This entry identifies which of 12 crystals that contain oxygen has a volume per atom of 11.1 Å³, within 0.5 Å³. It calculates the volume per atom for one candidate at a time with PBE in GPAW. Below, the table shows the mean atomic mass of each candidate, available beforehand.

```
candidate	structure	mean atomic mass (u)
SrHfO3	P4/mbm	62.82
CdCuO2	P4/mmm	51.99
YTiAl2O6	I-42m	28.67
ZnGe3O4	Cmmm	43.41
Pb6Te5O	C2/m	158.10
Ag2CO3	P6_3/mmc	45.96
V2CdO6	Fm-3m	34.48
K2HgO2	I4/mmm	62.16
ZrSnPb2O6	P4mm	72.03
CaPbO2	P-6m2	69.82
Ba2CaTi3O9	Amm2	40.16
NbRu3O8	Cmmm	43.68
```

For crystals that contain oxygen, earlier results link a higher mean atomic mass to a larger volume per atom in most cases. The choice of the next candidate follows this trend. SrHfO3 comes first and gives 14.1 Å³. That is too high, so the next candidate has a lower mean atomic mass: NbRu3O8, with a mean atomic mass of 43.68 u. It gives 10.9 Å³. This crystal meets the target of 11.1 Å³, so no further candidate follows.